A search of films that contain gallium for a given surface energy

The surface energy is to be calculated with SevenNet-l3i5 in SevenNet 0.13.0, one crystal at a time, until one of 15 films that contain gallium is found with a value of 0.25 J/m², within 0.06 J/m².

The table below summarises the mean nearest-neighbour distance for each candidate, taken from earlier calculations.

| candidate | crystal structure | film | mean nearest-neighbour distance (Å) |
|---|---|---|---|
| Al2Ga3P5(11-20) | R3m | 7.8 Å | 2.34 |
| AlGa2In2P5(11-20) | R3m | 6.0 Å | 2.39 |
| AlGaIn2As4(010) | Cm | 10.4 Å | 2.52 |
| YGaIn2N4(010) | Cm | 8.9 Å | 2.05 |
| ScGaIn2O6(11-20) | P-6m2 | 5.1 Å | 1.98 |
| La2AlGaO6(100) | I4/m | 10.8 Å | 2.00 |
| Ga5AsP4(010) | Cm | 3.9 Å | 2.32 |
| Ga2SbP(100) | Pmn2_1 | 4.1 Å | 2.38 |
| GaN(11-20) | wurtzite | 14.3 Å | 1.93 |
| AlGa2N3(11-20) | P3m1 | 4.8 Å | 1.87 |
| GaInSbP(11-20) | P3m1 | 4.3 Å | 2.46 |
| Sc4AlGaN6(010) | C2/m | 9.2 Å | 2.06 |
| Al2Ga3As5(100) | I-4m2 | 6.0 Å | 2.46 |
| Ga3SbAsP(11-20) | P3m1 | 8.1 Å | 2.44 |
| NaLiGa2Te4(100) | I-4 | 13.5 Å | 2.68 |

Among films that contain gallium, a larger mean nearest-neighbour distance has mostly gone together with a lower surface energy in earlier results. The search uses this as a guide. Candidate 1 is Sc4AlGaN6(010), giving 2.08 J/m². The value is too high. We move to a larger mean nearest-neighbour distance and take NaLiGa2Te4(100) (2.68 Å), which gives 0.28 J/m². This crystal is the one that was looked for, so the search ends here.